## The density as a criterion for choosing among crystals that contain silicon

This section searches 14 crystals that contain silicon for a density of 5.431 g/cm³, with a tolerance of 0.200 g/cm³. The calculations use r2SCAN in the unnamed code and proceed candidate by candidate.

The candidates and their known mean atomic masses appear in the table.

\begin{tabular}{lrr}
\hline
candidate & structure & mean atomic mass (u) \\
\hline
LaSi & Cmcm & 83 \\
Mg4Si2GeSnN8 & P1 & 29 \\
Si3Sn & I4/mmm & 51 \\
Si3GeSeN4O & P1 & 31 \\
SiGe & P6\_3mc & 50 \\
SiGe2Pb & P1 & 95 \\
Ta2Si3Ge & C2 & 86 \\
SiGe & NiAs type & 50 \\
TaWSi2Ge2 & Amm2 & 94 \\
Zr2SiC & Pmmn & 56 \\
VCoSi2 & Pmmm & 42 \\
HfTi2MoSi4 & Pmmm & 60 \\
Ni5Si3Ge2 & C2/m & 52 \\
Nb2CrSi6 & C222 & 45 \\
\hline
\end{tabular}

Earlier results for crystals that contain silicon show that those with a higher mean atomic mass mostly have a higher density. This trend guides the choice of the next candidate.

For HfTi2MoSi4, the first candidate, the calculation yields 6.622 g/cm³.

This is too high, so a crystal with a lower mean atomic mass comes next. It is Nb2CrSi6, with a mean atomic mass of 45 u, and it gives 5.487 g/cm³.

The result for Nb2CrSi6, 5.487 g/cm³, meets the target. In total, two runs were needed.